Which of the crystals that contain boron has the band gap I want?

The aim is a crystal with a band gap of 4.2 eV, within 0.2 eV, chosen from 14 crystals that contain boron. Candidates are calculated one by one with HSEsol in the unnamed plane-wave code. Before these calculations, the structures had been relaxed with another method, namely PBEsol.

For every candidate the mean atomic mass is known in advance, as the following table shows.

| candidate | structure | mean atomic mass (u) |
|---|---|---|
| ScGa2B3N6 | Cm | 25.1 |
| Ga2InBN4 | P3m1 | 40.1 |
| Al2GaInBP5 | R3m | 40.4 |
| Ga2InBN4 | Cm | 40.1 |
| AlGa2BN4 | Cm | 29.2 |
| Al2GaTlBAs5 | R3m | 71.3 |
| LaNiBN | P4/nmm | 55.6 |
| AlGaBN3 | Pm | 24.9 |
| AlB2N3 | P3m1 | 15.1 |
| LiCuB2C2 | P-3m1 | 19.4 |
| GaBSb2 | P3m1 | 81.0 |
| GaBP2 | R3m | 35.6 |
| YGa2BN4 | Cm | 36.9 |
| Zn3BN3 | P4/mmm | 35.6 |

Earlier results tell me that, for crystals that contain boron, the band gap mostly goes down when the mean atomic mass goes up. This guides which candidate I try next.

1. To begin, I calculate GaBP2 and obtain a band gap of 1.0 eV.
2. The value falls short, so I look for a lower mean atomic mass and pick AlB2N3, at 15.1 u. Its result is 4.2 eV.

This is near enough to 4.2 eV, and I take this crystal as the one sought.